Target: a lattice parameter b of 6.8151 Å for GaInSe2 (single layer), within 0.0300 Å. I vary the share of Se replaced by Te and calculate with PBEsol, using VASP. My choice is limited to 0, 25, 50, 75 and 100 %.

At 50 % the result is 6.9246 Å. The value is too high, and one run gives no direction. Second run at 25 %: 6.8206 Å. This is within tolerance: 6.8206 Å at 25 %, after two runs.